### Searching crystals of space group P6_3/mmc for a target minimum direct gap

Among 13 crystals of space group P6_3/mmc, we look for one with a minimum direct gap of 2.400 eV within 0.080 eV. LDA calculations in VASP 6.6.1 handle one candidate after the other.

Earlier calculations supply these values of the formation energy for the candidates:

| candidate | formation energy (eV/atom) |
|---|---|
| MgTe | -0.78 |
| LuAuO2 | -2.48 |
| AlInS3 | -0.87 |
| MoSe2 | -0.73 |
| ScAuO2 | -2.52 |
| MoS2 | -1.09 |
| InCuO2 | -1.40 |
| LiScO2 | -3.18 |
| ScInO3 | -2.87 |
| ScInS3 | -1.22 |
| InSe | -0.47 |
| RbLiO | -1.57 |
| LiInO2 | -1.93 |

The search draws on a trend from earlier results: crystals of space group P6_3/mmc with a higher formation energy mostly have a smaller minimum direct gap.

First, we calculate InSe and obtain 0.288 eV. Since the value is too low, we move to a lower formation energy and calculate LuAuO2 (-2.48 eV/atom), which yields 2.375 eV. With this result inside the tolerance, the search is complete.